Which of the crystals that contain bromine meets a target formation energy?

From a pool of 11 crystals that contain bromine, one candidate at a time is calculated with LDA in GPAW, with the goal of finding a formation energy of −1.527 eV/atom to within 0.060 eV/atom. The mean nearest-neighbour distance of each candidate, known from earlier calculations, is listed below.

```
candidate     structure  mean nearest-neighbour distance (Å)
LiScBr4            Cmmm                               2.5882
Zn2PBr            P-6m2                               2.4490
Mg2PbPBr3        P4/mmm                               2.8027
TaAsBr            P-6m2                               2.6389
Mg2PBr            P-6m2                               2.6184
LiAlBr4            Cmmm                               2.4797
Zn2AsBr             R3m                               2.3939
Cs2Sn2Br3Cl3         Cm                               2.9587
K4I2BrCl         P2_1/m                               3.1816
CsPbI2Br         P4/mmm                               3.2300
Ga4As2BrCl           Pm                               2.4311
```

For crystals that contain bromine, earlier data suggest that the formation energy is mostly lower where the mean nearest-neighbour distance is larger, which is used to direct the search.

1. For the first candidate, Zn2PBr, the calculated formation energy is −0.172 eV/atom.
2. With the value too high, a larger mean nearest-neighbour distance is sought, and Cs2Sn2Br3Cl3 (2.9587 Å) is selected. It returns −1.547 eV/atom.

The target is reproduced within the tolerance, and this crystal is accordingly selected.